The aim is to find, among 10 crystals that contain palladium, one with an elastic constant C33 of 178.1 GPa (tolerance 7.0 GPa). Each candidate is calculated in turn with PET-OMat-S in UPET.

The table lists the mean nearest-neighbour distance for each candidate, from previous calculations.

| candidate | mean nearest-neighbour distance (Å) |
|---|---|
| Hf2Pd (I4/mmm) | 2.892 |
| TiFePdSi2 (I-4m2) | 2.420 |
| MnFe3Co2Pd2 (P4mm) | 2.542 |
| Ga2PdPt (P4/mmm) | 2.706 |
| PdWSi (P-62m) | 2.452 |
| Co3Ni2Pd2 (I4mm) | 2.511 |
| EuPd2Ge2 (P4/nmm) | 2.681 |
| TiPdTe4 (P-3m1) | 2.752 |
| Cu7Ag2Pd3 (P-4m2) | 2.638 |
| Mn3Pd3AsP2 (P-6) | 2.443 |

For crystals that contain palladium, previous results show a trend: larger mean nearest-neighbour distance, mostly lower elastic constant C33. The choice of candidates follows it. The first run, for Ga2PdPt, gives 159.4 GPa. Since the value is too low, a smaller mean nearest-neighbour distance is needed. EuPd2Ge2, with 2.681 Å, gives 127.0 GPa. The rule of thumb fails for EuPd2Ge2: its result is further from the target, so mean nearest-neighbour distance is not all that counts. Since the value is too low, a smaller mean nearest-neighbour distance is needed. MnFe3Co2Pd2, with 2.542 Å, gives 223.1 GPa. From a straight-line estimate the target should lie at a mean nearest-neighbour distance of about 2.607 Å. Next is Cu7Ag2Pd3 (2.638 Å), giving 176.7 GPa. This crystal meets the target within the tolerance. Total: four runs.